This entry records a search for the biaxial strain in the (0001) plane at which YSc5N6 (P-3m1) has a volume per atom of 11.641 Å³, to within 0.040 Å³. All runs use PET-OMAD-S in UPET 0.3.1. No settings other than -2.4, -1.2, 0, +1.2 and +2.4 % could be computed in this series.

The first run, at +2.4 %, gave 12.088 Å³.

Since the value so far is too high and stretching a crystal usually gives it more volume, the search continued with 0 %. This run gave 11.649 Å³. The result agrees with the target of 11.641 Å³ within the tolerance, so no further runs are needed. The search took two runs.